# Tuning the volume per atom of Sb2TeSe2 (R3m) by biaxial strain in the (0001) plane

For Sb2TeSe2 (R3m), the biaxial strain in the (0001) plane is adjusted until the volume per atom comes to 28.09 Å³, within 0.04 Å³. The volume per atom is calculated with PET-OMat-S+D3(BJ) in UPET 0.3.1. Runs are available only at -2, -1, 0, +1 and +2 %.

Starting at -1 %, the calculation gives 27.99 Å³. So far the result is too low. Because stretching a crystal usually gives it more volume, the search moved to 0 %. That run gave 28.11 Å³. The target of 28.09 Å³ is reached within the tolerance. The search ends here after two runs.